The target is a lattice parameter b of 6.1376 Å for B4AsP2N (Amm2), with a tolerance of 0.0060 Å. The pressure is varied between runs, each calculated with r2SCAN in VASP. At settings other than 0, 4, 8 and 12 GPa, no runs could be done.

The first run, at 0 GPa, gives 6.2474 Å. The current result is too high, and pressure usually shortens the lattice parameters. This fixes the side on which the next setting is chosen. At 4 GPa the calculation gives 6.2073 Å. Drawing a straight line through the two most recent results gives an estimate of about 11.0 GPa. At the nearest available setting, 12 GPa, the value is 6.1360 Å. With this value the tolerance is met, and the search is complete.